Using VASP 6.6.1 with r2SCAN+D3(BJ), we search for the strain along [1-100] under uniaxial stress giving TaW2MoS8 (P3m1) a density of 6.69 g/cm³, within 0.01 g/cm³. The available settings are -1.5, 0, +1.5 and +3 %, and runs are limited to these.

First, at 0 %: 6.82 g/cm³.

The value so far is too high. Since stretching a crystal usually lowers its density, the next run uses +1.5 %, which gives 6.76 g/cm³.

Drawing a straight line through the last two points puts the target near +3.2 %. We run the closest available setting, +3 %, and get 6.69 g/cm³.

That is close enough to the target of 6.69 g/cm³, and the search stops here.